At which strain along [0001] under uniaxial stress does the minimum direct gap of GaN (wurtzite) come to 1.715 eV, within 0.004 eV? We answer this with LDA calculations in PySCF. The crystal structures used here had been relaxed beforehand with PBE. The workflow supports runs at -2, -1, 0, +1 and +2 % and at no other settings.

We start at +2 %, which gives 1.483 eV. A first run at the outermost setting gave a value that was too low. The only way to go from there is toward the other end, so we tried 0 % next and got 1.659 eV. From a straight line through the two latest points, the target should lie near −0.6 %. At −1 %, the nearest available setting, we get 1.717 eV. This is close enough to the target of 1.715 eV, and the search ends after three runs.

To keep things easy to follow, all runs are collected below in the order they were done.

| strain (%) | minimum direct gap (eV) |
|---|---|
| 2 | 1.483 |
| 0 | 1.659 |
| −1 | 1.717 |